Consider ZrHfO4 (P-4m2). Calculations with G0W0@PBE in ABINIT are used to find the strain along [110] under uniaxial stress at which its band gap equals 5.52 eV, to within 0.02 eV. Before these calculations, the structures were relaxed with PBEsol, a different method. The setting cannot be varied freely here, because results can be obtained at 0, +1, +2 and +3 % and at no other values.

Starting at 0 %, we find 5.91 eV. The first run sat at the very edge of the available settings, and its value came out too high. That leaves only one direction in which to move, so the next run uses +2 %. The result is 5.67 eV. From a linear estimate through the last two runs, the target should lie near +3.3 %. The closest setting on offer is +3 %, which gives 5.53 eV. The result lies within the tolerance, and the search for 5.52 eV is complete after three runs.